The density of AlInO3 (R3c) was to be brought to 6.35 g/cm³, within 0.04 g/cm³, by choice of the share of Al replaced by Ga. The runs used PBE in the unnamed code. No runs were possible between or beyond the listed settings, which were 0, 25, 50, 75 and 100 %.

The run at 100 % came first and gave 6.73 g/cm³. After the first run at an extreme setting gave a value that was too high, the search was limited to settings on one side. The result for 75 % was 6.55 g/cm³.

A straight line through the last two runs reached the target at about 47 %. The nearest setting available, 50 %, gave 6.37 g/cm³. This was close enough to 6.35 g/cm³, and the search was closed after three runs.